Which of 12 crystals that contain tin has a maximum zone-centre phonon frequency without LO shift of 794.3 cm⁻¹, within 20.0 cm⁻¹? The maximum zone-centre phonon frequency without LO shift is calculated for one candidate at a time with SevenNet-0+D3(BJ) in SevenNet 0.13.0.

Earlier calculations give the following mean nearest-neighbour distances for the candidates.

```
candidate     structure  mean nearest-neighbour distance (Å)
RbKSn2O3           R-3m                               2.3337
SnSiO4           P6_3mc                               1.6666
TiSnN2Cl2          Pmm2                               2.2177
TiSnPb2O6        P4/mmm                               2.1500
Mg4Hf2SiSnN8         P1                               1.9644
Ti2SnPb3O9         Cmmm                               2.1187
CaHf2SnO6          Amm2                               2.0703
Ti2SiSnO8          Imm2                               1.8682
ZrSnPb2O6            Cm                               2.1223
ZnSnSe2             R3m                               2.5598
Mg2Sn3O5            R3m                               2.0902
HfSi2SnO8         I-4m2                               1.7174
```

Candidates are selected according to a trend among crystals that contain tin: earlier results show that a larger mean nearest-neighbour distance mostly goes with a lower maximum zone-centre phonon frequency without LO shift.

Starting with Mg2Sn3O5, the result is 529.1 cm⁻¹.

Too low, so the search turns to a smaller mean nearest-neighbour distance, choosing Ti2SiSnO8 (1.8682 Å), which gives 805.4 cm⁻¹.

This crystal is therefore the one sought, and the search ends.